## Which of the crystals of space group P4mm has the mean nearest-neighbour distance we want?

I look among 11 crystals of space group P4mm for one with a mean nearest-neighbour distance of 2.074 Å, within 0.020 Å. Each candidate is calculated separately with r2SCAN in the unnamed code. Below is the mean atomic mass of all candidates, known before the search.

| candidate | mean atomic mass (u) |
|---|---|
| IrRuSiGe | 98.50 |
| Ti3VCN3 | 31.07 |
| Fe2Co3Ni3 | 58.07 |
| TaAlCoRu | 91.98 |
| Zr2Ge2SO | 62.63 |
| HfTi2RuN4 | 53.92 |
| NiPtRu3Si5 | 69.74 |
| Zr2Ge2SeO | 70.45 |
| YbZrWO6 | 60.46 |
| Al3PtRhRu | 80.00 |
| Ta2Pt3Ir3B2 | 154.54 |

I choose the candidates using a trend from earlier results: among crystals of space group P4mm, the mean nearest-neighbour distance is mostly larger where the mean atomic mass is higher.

I start with Al3PtRhRu. The calculation gives 2.566 Å. Too high. The next candidate should have a lower mean atomic mass, so I pick Ti3VCN3 (31.07 u), which gives 2.068 Å. This is the crystal I was looking for, so the search ends after two runs.